This search covers 9 crystals that contain strontium. The target is a maximum zone-centre phonon frequency without LO shift of 841.8 cm⁻¹, within 20.0 cm⁻¹. We run SevenNet-l3i5+D3(BJ) in SevenNet 0.13.0 for one candidate at a time.

Earlier calculations provide one more number per candidate, the bulk modulus. See the table.

\begin{tabular}{lr}
\hline
candidate & bulk modulus (GPa) \\
\hline
Sr4Sb2O (I4/mmm) & 43 \\
SrCaHf2O6 (Imm2) & 164 \\
Na2Sr2CS (P-6) & 46 \\
SrTi2PbO6 (Amm2) & 115 \\
SrHf2PbO6 (Fm-3m) & 170 \\
Sr2I3Br (P3m1) & 12 \\
SrZn3O4 (R-3m) & 141 \\
Sr2SiCO6 (R32) & 59 \\
BaSrZr2O6 (Pmm2) & 147 \\
\hline
\end{tabular}

This rule holds for crystals that contain strontium in earlier results: if the bulk modulus is higher, the maximum zone-centre phonon frequency without LO shift is mostly higher too. It guides the search.

We start with SrZn3O4. Its maximum zone-centre phonon frequency without LO shift comes out as 509.1 cm⁻¹.

This falls short. We try SrHf2PbO6, with a higher bulk modulus of 170 GPa. It gives 841.0 cm⁻¹.

This value is close enough to 841.8 cm⁻¹. We have found our crystal.